Which of 14 crystals of space group R-3m reaches a Young's modulus of 343.56 GPa? A deviation of up to 20.00 GPa is accepted. The candidates are calculated one after the other, using PET-MAD-S 1.6 in UPET. The following table gives the mean nearest-neighbour distance of the candidates. These values come from earlier calculations.

| candidate | mean nearest-neighbour distance (Å) |
|---|---|
| Zn2TeSe | 2.732 |
| MgSn2P2 | 2.684 |
| Cs2Rb2PBr | 3.482 |
| Cs2Rb2PCl | 3.442 |
| AlGa4N5 | 2.084 |
| Cs2Rb2PI | 3.536 |
| Ge2SeS | 2.749 |
| LiAu4 | 2.760 |
| Zn2Cu3 | 2.545 |
| Nb3Mo2N5 | 2.171 |
| GaAlN2 | 2.047 |
| Zr2HfV2N5 | 2.170 |
| NbMo3 | 2.762 |
| GaP | 2.291 |

The choice of candidates relies on earlier results for crystals of space group R-3m. There, the Young's modulus mostly falls as the mean nearest-neighbour distance rises. Those with a larger mean nearest-neighbour distance mostly have a lower Young's modulus.

The search starts with LiAu4. The calculated Young's modulus is 64.71 GPa. Too low. The next pick is GaAlN2, whose mean nearest-neighbour distance is smaller, at 2.047 Å. It gives 423.73 GPa. By a straight line through the last two points, the target needs a mean nearest-neighbour distance of about 2.206 Å. Of the remaining crystals, Nb3Mo2N5 is closest with 2.171 Å. It yields 121.18 GPa. The target should lie near a mean nearest-neighbour distance of 2.080 Å, by a straight line through the last two results. AlGa4N5 has 2.084 Å, the nearest value left. The calculation gives 392.54 GPa. Since the value is too high, Zr2HfV2N5 follows. Its mean nearest-neighbour distance of 2.170 Å is larger. The calculation gives 347.53 GPa. Zr2HfV2N5 gives 347.53 GPa. This is close enough to 343.56 GPa. In total, five runs were made.